We now seek, among 9 crystals that contain platinum, a crystal with an elastic constant C11 of 348.55 GPa, allowing 5.00 GPa. The elastic constant C11 is obtained with MACE-MPA-0 in MACE for one candidate after another.

Previous calculations provide the formation energy for all candidates. They are shown in the table that follows.

| candidate | structure | formation energy (eV/atom) |
|---|---|---|
| Nb3Pt | Pm-3n | -0.431 |
| CoNi2PtRu4 | P4/mmm | 0.151 |
| Fe2CoPt | P-6m2 | 0.011 |
| CoNi3PtGe | P3m1 | -0.094 |
| Fe2NiCuPt4 | P4/mmm | -0.195 |
| NiPtIr6 | P-6m2 | 0.111 |
| Ti3Ta2CuPt4 | P4mm | -0.634 |
| Pt3IrSi4 | I4mm | -0.584 |
| PtMo2 | R32 | -0.150 |

Within crystals that contain platinum, earlier results show a higher formation energy mostly paired with a higher elastic constant C11, and this is what guides the choice here.

For NiPtIr6, the first candidate, the calculation gives an elastic constant C11 of 561.86 GPa.

The result lies above the target. We therefore turn to a crystal with a lower formation energy, namely Pt3IrSi4 (-0.584 eV/atom), and obtain 286.50 GPa.

Joining the last two results by a straight line, we expect the target at a formation energy of about -0.427 eV/atom. Among those left, Nb3Pt (-0.431 eV/atom) is nearest and gives 351.30 GPa.

This crystal satisfies the search, which ends here after three runs.